The question was which of 11 crystals of space group P3m1 that contain selenium has a mean nearest-neighbour distance of 2.72 Å, within 0.01 Å. The mean nearest-neighbour distance had to be calculated with rev-vdW-DF2 in VASP for one candidate at a time.

The known values of mean atomic mass for the candidates are these:

\begin{tabular}{lr}
\hline
candidate & mean atomic mass (u) \\
\hline
TaMo3Te7Se & 120.1 \\
Ge5Se7S3 & 67.5 \\
NbPt3Se7S & 105.3 \\
TiSeS & 53.0 \\
Nb2W2Te3Se5 & 110.9 \\
HfTeSe & 128.4 \\
Hg2SnTe2Se & 142.3 \\
Ta2WSe4S2 & 102.9 \\
TaMoTe2Se2 & 115.0 \\
Ge3Se5S & 71.6 \\
TiW2Se3S3 & 83.2 \\
\hline
\end{tabular}

Among crystals of space group P3m1 that contain selenium, a higher mean atomic mass has mostly gone together with a larger mean nearest-neighbour distance in earlier results, and this guided the search.

1. Starting with HfTeSe, I obtained a mean nearest-neighbour distance of 2.74 Å.
2. As the value was too high, I moved to TaMoTe2Se2, whose mean atomic mass of 115.0 u is lower. It gave 2.64 Å.
3. From a linear estimate through the last two results, a mean atomic mass of about 125.7 u would be needed. The nearest candidate left was TaMo3Te7Se, at 120.1 u, giving 2.72 Å.

This is the crystal I was looking for, so the search ends here.